## Finding a target Debye temperature among crystals that contain lead

I tried to identify which of 10 crystals that contain lead has a Debye temperature matching 194.4 K within 4.0 K. For this I ran PET-OMat-S calculations in UPET 0.3.1, one candidate at a time.

I started from earlier calculations of the mean nearest-neighbour distance, which I collected for all candidates in this table:

```
candidate      structure  mean nearest-neighbour distance (Å)
ZnCdCu4Pb2Te8       Amm2                                2.661
Zn4Pb4SeS7            Cm                                2.470
Nb6SnPb             Pm-3                                2.723
MoPb2             P6_222                                2.994
Ge2SnPb            P-4m2                                2.727
Cs2HgPbBr6        P4/mmm                                3.093
CsPbI2Cl            Pmmm                                3.287
Cd7Pb             P4/mmm                                3.192
Pb4TeSeS2           C2/m                                3.056
Pb4TeSeS2           Cmmm                                3.077
```

For crystals that contain lead, earlier results suggest that the Debye temperature is mostly lower when the mean nearest-neighbour distance is larger. I used this rule to pick candidates.

For Nb6SnPb, the first candidate, I got a Debye temperature of 164.1 K. The value was too low. I therefore picked Zn4Pb4SeS7, with a smaller mean nearest-neighbour distance of 2.470 Å, and got 190.9 K. I reached the target with Zn4Pb4SeS7 at 190.9 K, after two runs.